To find the thickness of a film with (001) faces giving MgZn2O3 (Immm) a band gap of 0.98 eV (tolerance 0.03 eV), a series of PBEsol calculations was run in GPAW. Runs are limited to 4.5, 9, 13.5 and 18 Å.

Run 1 at 4.5 Å gives 0.00 eV.

Run 1 was made at an extreme setting. Its result falls short of the target, which leaves the settings on one side as the only candidates. 13.5 Å follows and yields 0.89 eV.

The result moved toward the target without reaching it, so the setting is taken further to 18 Å, giving 0.96 eV.

This is within the tolerance, and the search ends.